### Search among crystals of two elements for a crystal with a prescribed minimum direct gap

Calculations with GPAW with local orbitals at the LDA level were carried out candidate by candidate to find which of 13 crystals of two elements has a minimum direct gap of 2.44 eV within 0.10 eV. The geometries were taken from earlier relaxations performed with rev-vdW-DF2. For every candidate, the mean atomic mass was available beforehand and is given below.

| candidate | mean atomic mass (u) |
|---|---|
| GeSe (Cmcm) | 75.80 |
| SnSe (Pnma) | 98.84 |
| SnBr2 (CdI2 type) | 92.84 |
| GeS (Pnma) | 52.34 |
| MoO3 (P2_1/m) | 35.99 |
| GeF2 (P2_12_12_1) | 36.88 |
| GeC (P6_3/mmc) | 42.32 |
| GaN (P6_3/mmc) | 41.87 |
| BN (P-6m2) | 12.41 |
| ClF3 (Cmc2_1) | 23.11 |
| WTe2 (R3m) | 146.35 |
| SnI2 (Pnma) | 124.17 |
| SnBr2 (Pnma) | 92.84 |

For crystals of two elements, earlier results indicate that the minimum direct gap is mostly smaller where the mean atomic mass is higher. We use this to guide the choice.

The search starts with GaN, which yields a minimum direct gap of 1.93 eV.

As the result is too low, ClF3 was taken next because of its lower mean atomic mass, 23.11 u, and it gives 2.46 eV.

The search therefore ends with this crystal, which is the one that was sought.